For BaTe (rock salt), the mean nearest-neighbour distance depends on thickness of a film with (110) faces. The aim is a value of 3.29 Å, within 0.01 Å. The calculations are done with PBEsol in GPAW 26.7.0. The settings at which a calculation may be performed are restricted to 4.9, 9.8, 14.7 and 19.7 Å.

At 14.7 Å, the first run yields 3.39 Å.

The value is above the target. The direction is not yet known. A second run at 9.8 Å gives 3.36 Å.

The value moved toward the target. It did not reach it. A run at 4.9 Å, further in the same direction, gives 3.29 Å.

The search ends at 4.9 Å. The value there is 3.29 Å, which meets the target.